**Finding the biaxial strain in the (001) plane that gives WMo3Te5Se3 (Pm) a chosen density**

For WMo3Te5Se3 (Pm), we searched for the biaxial strain in the (001) plane at which the density equals 8.111 g/cm³ to within 0.020 g/cm³, using PBE+D3(BJ) as implemented in VASP. Runs could be performed only at -3, -1.5, 0, +1.5 and +3 %.

A first run at -3 % gives 8.431 g/cm³. Our value is too high. We know that stretching a crystal usually lowers its density, so the next setting to try is -1.5 %, and it yields 8.314 g/cm³. A straight line through the last two runs reaches the target at about +1.1 %. The nearest available setting is +1.5 %, which gives 8.108 g/cm³. With this, the target of 8.111 g/cm³ is met within the tolerance, and the search is finished after three runs.